At which strain along [001] under uniaxial stress does the density of Ti4PtSi3 (Pm) come to 6.172 g/cm³, within 0.004 g/cm³? I settle this with SevenNet-l3i5 calculations in SevenNet 0.13.0. My calculations are restricted to the settings -3, -1.5, 0, +1.5 and +3 %, so I cannot evaluate any value in between.

The first run, at 0 %, gives 6.210 g/cm³. So far the value is too high. It is known that stretching a crystal usually lowers its density. I therefore choose +1.5 % as the next setting and obtain 6.186 g/cm³. A straight line through the last two runs reaches the target at about +2.4 %. The nearest available setting is +3 %, which gives 6.164 g/cm³. Result of the search: no setting qualifies. The target of 6.172 g/cm³ sits between the values from +1.5 % and +3 %, two neighbouring settings, and both miss the tolerance. The best I have is +3 %, at 6.164 g/cm³. A straight line through both results crosses 6.172 g/cm³ at about +2.5 %.